# Finding a crystal with a given volume per atom among crystals that contain hafnium

We look for a crystal with a volume per atom of 21.412 Å³, allowing 0.400 Å³. There are 11 candidates, all crystals that contain hafnium. The calculations use LDA in GPAW, one candidate at a time. The table below gives the known mean atomic mass of each candidate.

```
candidate,structure,mean atomic mass (u)
Hf3Se2S4,C2/m,91
SrHfH6,C2/m,34
HfTiSiGe,Pm,82
Zr2HfTiO8,P1,45
Hf3SnO8,P-4m2,65
ZrHfSiGe,Pmm2,93
HfNbPb2O6,P4/mmm,78
HfFeSi,Pnma,87
HfTaNbC3,P3m1,81
CaHfH6,C2/m,28
BaHfH6,C2/m,40
```

Earlier results for crystals that contain hafnium help here. In these, the volume per atom is mostly larger when the mean atomic mass is higher. First candidate: Zr2HfTiO8. Result: 10.750 Å³. The value is too low. A higher mean atomic mass should help, so we try Hf3Se2S4 (91 u). It gives 21.640 Å³. This is the crystal we were looking for.